This search runs through 8 crystals of space group I4/mmm one at a time, calculating the mean nearest-neighbour distance with PBEsol in SIESTA 5.4.2, until one gives 2.2108 Å within 0.0300 Å. Known beforehand for all candidates is the mean atomic mass, given here:

| candidate | mean atomic mass (u) |
|---|---|
| Sn4PbS5 | 84 |
| K2CaH4 | 17 |
| ZnCu2 | 64 |
| In4Ni3 | 91 |
| NaLi2F3 | 16 |
| Sr2CdFeO4 | 51 |
| Ca2HgH6 | 32 |
| TaAl3 | 65 |

Previous results on crystals of space group I4/mmm indicate that the mean nearest-neighbour distance is mostly larger when the mean atomic mass is higher. This trend directs the search.

The search starts with Sr2CdFeO4, which gives 2.1181 Å. This is too low, so the next candidate has a higher mean atomic mass: TaAl3, with 65 u. It gives 2.7085 Å. The value is too high. The candidate ZnCu2 has a lower mean atomic mass, 64 u, and its result is 2.5177 Å. Total: three runs. Expected mean atomic mass of the wanted crystal, from the data and the guiding rule: 51 u to 64 u. No untried candidate lies within these bounds, so the search closes here. The closest result was that of Sr2CdFeO4, with 2.1181 Å.